The question is at which share of Hf replaced by Zr the density of Hf4Nb2C3N3 (Pm) reaches 11.524 g/cm³, within 0.200 g/cm³. Calculations with PBE in CP2K answer it. Runs are available only at 0, 25, 50, 75 and 100 %.

Run one is at 25 % and gives 10.391 g/cm³.

The value falls short of the target. With only one run the direction is unclear. At 0 %, the second run gives 11.515 g/cm³. This is within the tolerance of the target, so the search stops.